Here 9 crystals of two elements are checked one at a time for a maximum atomic spin moment of 2.696 μB, to within 0.100 μB, using LAK in VASP. Before the calculations, each structure was relaxed with r2SCAN. Earlier calculations give the density of states near the Fermi level for each candidate:

| candidate | structure | DOS within 0.2 eV of the Fermi level (states/eV per atom) |
|---|---|---|
| Mn3Ge | P6_3/mmc | 0.66 |
| CoRu3 | Pmm2 | 0.93 |
| VO2 | rutile | 0.43 |
| CuF | I4/mmm | 0.43 |
| Mn3Ge | Cu3Au type | 0.78 |
| Fe9Ni | P-6m2 | 1.01 |
| NiAg9 | P-6m2 | 0.38 |
| Ti3Cu4 | I4/mmm | 0.34 |
| ThFe2 | I4/mmm | 1.00 |

Among crystals of two elements, a higher density of states near the Fermi level has mostly gone with a larger maximum atomic spin moment in earlier results. That guides the choice here.

The first candidate is CoRu3. Its maximum atomic spin moment comes out at 1.858 μB. That is below the target. A crystal with a higher density of states near the Fermi level should help, so Fe9Ni (1.01 states/eV per atom) is next, giving 2.856 μB. Drawing a straight line through the last two results, the target should lie near a density of states near the Fermi level of 1.00 states/eV per atom. The closest remaining candidate is ThFe2 (1.00 states/eV per atom), which gave 2.688 μB. This is the one. No further candidates are needed.